Which of 8 crystals that contain titanium has a refractive index of 2.321, within 0.020? To find out, I calculated the refractive index for one candidate at a time. I used SG4 in VASP 6.6.1. Before these calculations, all structures were relaxed with r2SCAN. The next table shows one value per candidate. It is the band gap, taken from earlier calculations.

| candidate | band gap (eV) |
|---|---|
| Mg2TiSnO6 (R3) | 3.193 |
| MgTiZnSnO6 (R3) | 2.816 |
| CaTiO3 (R3c) | 2.793 |
| CdTiO3 (R3c) | 2.489 |
| Sr4TiSnO8 (C2/m) | 3.200 |
| Sr2TiO4 (I4/mmm) | 1.975 |
| MgTiO3 (R3c) | 3.438 |
| SrTiO3 (R3c) | 2.031 |

Among crystals that contain titanium, a larger band gap mostly goes with a lower refractive index. This is known from earlier results. It helps us choose the next candidate.

1. I started with MgTiZnSnO6. The calculation gives 2.194.
2. This result is too low. So the next candidate should have a smaller band gap. I chose CdTiO3, with a band gap of 2.489 eV. It gives 2.521.
3. The last two results define a straight line. On this line, the target lies at a band gap of about 2.689 eV. The next candidate is CaTiO3, with 2.793 eV. It gives 2.408.

After three runs, no matching crystal was found. The search rule and the earlier results set the expected band gap between 2.793 eV and 2.816 eV. However, no untried candidate has a band gap in this interval. The nearest result belongs to CaTiO3, with a value of 2.408.